Density of states near the Fermi level among crystals that contain zirconium

Here the target is a density of states near the Fermi level of 0.287 states/eV per atom, within 0.010 states/eV per atom. There are 10 crystals that contain zirconium to choose from. We work through them one at a time with PW91 in GPAW. We start from known values. Earlier calculations give the mean nearest-neighbour distance listed here for each candidate.

```
candidate            mean nearest-neighbour distance (Å)
ZrTaGe2 (Pmm2)                                    2.8007
ZrTaGe2 (P4/mmm)                                  2.6704
ZrTaSi2 (P4/mmm)                                  2.6239
ZrTaC2 (P4/mmm)                                   2.2841
Zr3VC4 (Pm-3m)                                    2.2953
Zr3TaC4 (Pm-3m)                                   2.3181
Zr4AlInC2 (P-6m2)                                 2.5001
ZrZn2 (cubic Laves)                               2.7620
ZrN (rock salt)                                   2.2915
Zr4AlCdC2 (P-6m2)                                 2.5010
```

In crystals that contain zirconium, mean nearest-neighbour distance and density of states near the Fermi level mostly move together. Those with a larger mean nearest-neighbour distance tend to have a higher density of states near the Fermi level. We choose with this in mind. The first candidate is ZrZn2. Its density of states near the Fermi level comes out at 1.277 states/eV per atom. A smaller mean nearest-neighbour distance should bring the value down. So we try ZrTaC2, at 2.2841 Å. The result is 0.289 states/eV per atom. So this crystal is the one sought. We stop here.